### Finding the biaxial strain in the (110) plane that sets the maximum zone-centre phonon frequency without LO shift of SiC (zinc blende)

We wish to know the biaxial strain in the (110) plane at which the maximum zone-centre phonon frequency without LO shift of SiC (zinc blende) comes to 775.0 cm⁻¹, give or take 3.0 cm⁻¹. Calculations with RPBE, carried out in VASP 6.6.1, will settle the question. Runs are available at -2.25, -1.5, -0.75 and 0 % only, so the answer must be sought among these settings.

The first run, at 0 %, gives 767.4 cm⁻¹.

With the first run made at a limit of the range and its value too low, settings on only one side are left for consideration. −0.75 % is selected next. The result is 784.4 cm⁻¹.

No available setting meets the tolerance. The target, 775.0 cm⁻¹, falls between the results at the neighbouring settings −0.75 % and 0 %, and the nearer of them is 0 %, giving 767.4 cm⁻¹. Interpolating linearly between the two, we would reach the target at roughly −0.34 %.